Films with (10-10) faces and their ionisation energies: finding the one we needed

Among 14 films with (10-10) faces, we looked for a crystal whose ionisation energy came to 7.240 eV, to within 0.090 eV, running HSE06@PBE in GPAW for one candidate at a time. The structures we used had already been relaxed with PBE, a different method from the one used here. From earlier calculations we already had the band gap of each candidate, listed below.

| candidate | crystal structure | film | band gap (eV) |
|---|---|---|---|
| MgZnO2(10-10) | R-3m | 3.5 Å | 2.95 |
| MgZnSe2(10-10) | P6_3mc | 3.6 Å | 3.41 |
| SiGe3(10-10) | P6_3mc | 13.9 Å, H-capped | 1.22 |
| BN(10-10) | wurtzite | 15.5 Å | 5.30 |
| HgTe(10-10) | P3_221 | 9.6 Å | 1.25 |
| K2PtF6(10-10) | P-3m1 | 15.3 Å | 4.59 |
| Si5PbC6(10-10) | P31m | 4.8 Å | 0.84 |
| AlInS3(10-10) | R-3 | 7.3 Å | 2.42 |
| Li4Cl3F(10-10) | – | 14 Å, F at the surface | 6.99 |
| Cs2BrCl(10-10) | R-3m | 5.9 Å | 5.01 |
| SiSnC2(10-10) | P6_3mc | 5.8 Å | 1.07 |
| MgZn3O4(10-10) | – | 11 Å, Mg at the surface | 2.82 |
| Al5GaAs6(10-10) | P31m | 6.1 Å | 1.55 |
| AlGa2In3N6(10-10) | P31m | 15.2 Å | 1.62 |

Earlier results for films with (10-10) faces showed that those with a larger band gap mostly had a higher ionisation energy. We used that to guide the choice. The first candidate was Si5PbC6(10-10), and its ionisation energy came out as 5.871 eV. It was too low, so we went for a crystal with a larger band gap. That was MgZnSe2(10-10), at 3.41 eV, and it came out at 6.652 eV. A straight line through the last two results put the target at a band gap of about 5.34 eV. Of the crystals left, BN(10-10) came nearest, with 5.30 eV, and it gave 7.289 eV. So this was the crystal we had been looking for.